The task is to find which of 8 crystals that contain titanium has a mean nearest-neighbour distance of 1.9380 Å, within 0.0300 Å. The mean nearest-neighbour distance is calculated with PBE in VASP 6.6.1, one candidate at a time.

Before any calculation, we have the mean atomic mass of each candidate, as listed below.

```
candidate,structure,mean atomic mass (u)
Ti3N2O3,Cm,27.5
TiNiCuW,F-43m,88.5
Ba2TiSnO6,Amm2,53.7
TiNbAlRu,F-43m,67.2
TiVC,R3m,36.9
TiNbO4,Imm2,34.1
CaTiPN,R3m,33.2
TiCr2,P6_3/mmc,50.6
```

Earlier results for crystals that contain titanium show that those with a higher mean atomic mass mostly have a larger mean nearest-neighbour distance. This guides the choice of the next candidate.

First we calculate Ba2TiSnO6, which gives 2.1446 Å.

To bring the value down, we move to a lower mean atomic mass and take TiVC, at 36.9 u. The calculation gives 2.0487 Å.

Too high. Following the rule of thumb, we choose Ti3N2O3, whose mean atomic mass of 27.5 u is lower, and find 1.9447 Å.

The result meets the target of 1.9380 Å within the tolerance, and this crystal is the one sought.